# Lattice thermal conductivity at 300 K of MgZnSe2 (P3m1) as a function of biaxial strain in the (0001) plane

The question is what biaxial strain in the (0001) plane brings the lattice thermal conductivity at 300 K of MgZnSe2 (P3m1) to 10.2 W/(m K), give or take 0.1 W/(m K). It is settled by PBEsol calculations in VASP 6.6.1. Calculations are limited to -1, 0, +1 and +2 %.

First run at 0 %: the result is 10.7 W/(m K). That is too high, and one run does not show which way to go. A second run at +2 % gives 9.4 W/(m K). The last two runs, joined by a straight line, point to about +0.8 %. The run is made at +1 %, the nearest setting, and gives 10.2 W/(m K). +1 % is the answer, with 10.2 W/(m K). In total the search used three runs.

For reference, the runs above in the order they were made.

| strain (%) | lattice thermal conductivity at 300 K (W/(m K)) |
|---|---|
| 0 | 10.7 |
| 2 | 9.4 |
| 1 | 10.2 |